## Locating a chosen transverse speed of sound among crystals that contain gallium

We screen 9 crystals that contain gallium for a transverse speed of sound of 3.79 km/s, with a tolerance of 0.06 km/s. Each calculation uses PET-OMat-S in UPET 0.3.1 and treats a single candidate.

The table below lists the known mean atomic mass of each candidate.

| candidate | structure | mean atomic mass (u) |
|---|---|---|
| GaInAsP | P3m1 | 72.61 |
| GaIn4Sb2As3 | Cm | 99.73 |
| LaTiGa4 | P6/mmm | 77.61 |
| AlGaInAs3 | Pmm2 | 72.72 |
| AlGaIn2Sb3As | Pmm2 | 95.82 |
| GaBAsP | Pmm2 | 46.61 |
| Al2GaAsN2 | P3m1 | 37.77 |
| AlGa2PN2 | P3m1 | 37.57 |
| Cr4GaInC2 | P-6m2 | 52.07 |

Among crystals that contain gallium, those with a higher mean atomic mass mostly have a lower transverse speed of sound, according to earlier results. The search uses this trend.

1. Our first candidate, AlGaIn2Sb3As, yields 2.16 km/s.
2. This falls short of the target. The next candidate has a lower mean atomic mass. We choose GaBAsP, with 46.61 u, which yields 3.78 km/s.

This crystal is therefore the one sought, and the search ends.